## Which volume per atom gives the target pressure for Lu (Pm-3m)

I wanted to find the volume per atom at which Lu (Pm-3m) had a pressure of 4.3 GPa, to within 0.3 GPa, and ran revPBE calculations in the unnamed code to find it. Only the settings 30.24, 31.614, 32.989, 35.738 and 38.488 Å³ were available for runs, so I could not check anything in between.

Starting at 32.989 Å³, I got 1.1 GPa.

With the result too low, I used the fact that a smaller volume means a higher pressure to pick the side of the next step. 31.614 Å³ gave 2.6 GPa.

Drawing a straight line through the last two results put the target at roughly 30.1 Å³, so I ran the closest available setting, 30.24 Å³. It gave 4.2 GPa.

The result was within the tolerance, which ended the search after three runs.